My aim was a crystal with a minimum direct gap of 1.02 eV, within 0.20 eV, chosen from 11 crystals of three elements. I calculated each candidate's minimum direct gap in turn with evGW0@r2SCAN in VASP 6.6.1. The geometries were relaxed beforehand, using r2SCAN. The table gives the mean atomic mass of each candidate, which I knew beforehand:

```
candidate                  mean atomic mass (u)
MgTiO3 (R3c)                               24.0
LiAlO2 (I4_1/amd)                          16.5
TiRuTe (half-Heusler)                      92.2
SnPbO3 (cubic perovskite)                  74.8
CaWO4 (I4_1/a)                             48.0
TiSi3O8 (Cmmm)                             21.7
SrTiO3 (R3c)                               36.7
PbZrO3 (cubic perovskite)                  69.3
LiInSe2 (I-42d)                            69.9
ZrInAu (half-Heusler)                     134.3
ScGaN2 (R-3m)                              35.7
```

For crystals of three elements, earlier results show a clear tendency: a higher mean atomic mass mostly comes with a smaller minimum direct gap. I let this guide the choice.

First up is ScGaN2, with a minimum direct gap of 4.28 eV.

The value is too high, so the next candidate has a higher mean atomic mass: SnPbO3, at 74.8 u, giving 4.03 eV.

That is too high, so next comes a crystal with a higher mean atomic mass: ZrInAu, with 134.3 u. It gives 1.01 eV.

This is the crystal I was looking for, and the search ends after three runs.